This search addresses the biaxial strain in the (001) plane at which Mg4ZnO5 (I4/mmm) attains a volume per atom of 9.29 Å³ (tolerance 0.02 Å³), using LAMMPS at the rigid-ion Morse level. Calculations were restricted to -1.2, 0, +1.2 and +2.4 %.

The first run, at 0 %, gives 9.43 Å³. The current value was too high. Given that stretching a crystal usually gives it more volume, a run at -1.2 % was carried out, and 9.29 Å³ was found. This result is within the tolerance, so the search was concluded.